### The mean nearest-neighbour distance of Ga2TeSe (P-3m1) and the strain along [0001] under uniaxial stress that delivers it

The aim here is to find the strain along [0001] under uniaxial stress at which Ga2TeSe (P-3m1) has a mean nearest-neighbour distance of 2.5230 Å, give or take 0.0005 Å, using calculations with PBE+D3(BJ) in SIESTA 5.4.2. The calculations can only be run at a fixed set of settings, however: -3.6, -2.4, -1.2 and 0 %.

The opening run is made at 0 % and returns 2.5300 Å. Because stretching a crystal usually moves its atoms apart, a value that is too high points towards −1.2 %. Running that setting yields 2.5264 Å. The linear estimate from the two latest runs is about −2.3 %. Running at −2.4 %, the nearest possible setting, gives 2.5231 Å. The result is within the tolerance, so the search finishes after three runs.

Here, for completeness, are all the calculations in the order they were done.

```
strain (%),mean nearest-neighbour distance (Å)
0,2.5300
-1.2,2.5264
-2.4,2.5231
```